We look for a crystal among 16 films with (110) faces whose band gap is 2.1 eV, to within 0.2 eV. Candidates are calculated one by one with r2SCAN+rVV10 in the unnamed code. Earlier calculations provide the mean nearest-neighbour distance for all candidates. They are collected here.

\begin{tabular}{lrrr}
\hline
candidate & crystal structure & film & mean nearest-neighbour distance (Å) \\
\hline
Cs2SiF6(110) & Fm-3m & 6.3 Å & 1.9883 \\
BP(110) & zinc blende & 6.4 Å & 1.9110 \\
Cs2PtBr4F2(110) & – & 8 Å, F at the surface & 2.4718 \\
Cu(110) & fcc & 7.5 Å & 2.4558 \\
YPtSb(110) & half-Heusler & 4.6 Å & 2.6778 \\
LaNiBi(110) & half-Heusler & 4.7 Å & 2.4950 \\
AlN(110) & zinc blende & 4.6 Å & 1.8154 \\
NiSi(110) & Pnma & 7.0 Å & 2.1957 \\
SiGeO4(110) & I4\_1md & 8.6 Å & 1.7587 \\
TiFe2Si(110) & Heusler & 8.0 Å & 2.3916 \\
YTaO4(110) & C2/c & 9.5 Å & 1.9530 \\
Cs2PtBr6(110) & – & 8 Å, Br at the surface & 2.7457 \\
YPO4(110) & I4\_1/amd & 12.2 Å & 1.6651 \\
HfTiSi2Ge2(110) & F222 & 10.7 Å & 2.5535 \\
PbS(110) & rock salt & 14.6 Å & 2.8548 \\
Hf2TiC3(110) & I4/mmm & 9.1 Å & 2.1974 \\
\hline
\end{tabular}

In earlier results for films with (110) faces, the band gap was mostly smaller when the mean nearest-neighbour distance was larger. The next candidate is chosen with this in mind.

The first candidate is LaNiBi(110), whose band gap comes out at 0.7 eV. Too low. Moving to a smaller mean nearest-neighbour distance, the search takes Hf2TiC3(110), at 2.1974 Å, which returns 0.0 eV. With Hf2TiC3(110) the value moved the wrong way, despite its mean nearest-neighbour distance. Other factors matter too, and the search goes on. Since the value falls short of the target, AlN(110) was taken next because of its smaller mean nearest-neighbour distance of 1.8154 Å. The result is 2.0 eV. This crystal meets the target of 2.1 eV, and the search stops after three runs.